The search covers 13 films with (11-20) faces and seeks a surface energy of 0.818 J/m², within 0.060 J/m², using MACE-MPA-0+D3(BJ) in MACE for one candidate after another.

Each candidate already has a calculated mean nearest-neighbour distance from earlier work, listed here:

\begin{tabular}{lrrr}
\hline
candidate & crystal structure & film & mean nearest-neighbour distance (Å) \\
\hline
ZnSiN2(11-20) & P3m1 & 9.2 Å & 1.7693 \\
Cd2PCl(11-20) & P3m1 & 8.6 Å & 2.5306 \\
MgZnO2(11-20) & P3m1 & 8.2 Å & 1.9404 \\
Ti2Pt2SiGe(11-20) & R3m & 6.2 Å & 2.4946 \\
Al2TeC(11-20) & R3m & 3.6 Å & 2.0715 \\
MgTe(11-20) & wurtzite & 11.4 Å & 2.7482 \\
Mg2ZnCdO4(11-20) & R3m & 6.2 Å & 1.9992 \\
InGaZnO4(11-20) & R3m & 8.2 Å & 1.9675 \\
ZnS(11-20) & R3m & 3.8 Å & 2.2671 \\
In2PN(11-20) & P3m1 & 7.8 Å & 2.2230 \\
AlAs(11-20) & wurtzite & 12.0 Å & 2.4328 \\
Ga3B2SbAs4(11-20) & R3m & 5.8 Å & 2.2386 \\
MgCd4Te2Se3(11-20) & R3m & 8.8 Å & 2.6456 \\
\hline
\end{tabular}

The search relies on a trend from earlier results for films with (11-20) faces: where the mean nearest-neighbour distance is larger, the surface energy is mostly lower. A calculation for MgCd4Te2Se3(11-20), the first candidate, gives a surface energy of 0.381 J/m². That is too low, so the next candidate has a smaller mean nearest-neighbour distance: AlAs(11-20), with a mean nearest-neighbour distance of 2.4328 Å. It gives 0.827 J/m². The crystal therefore fits the target, which ends the search.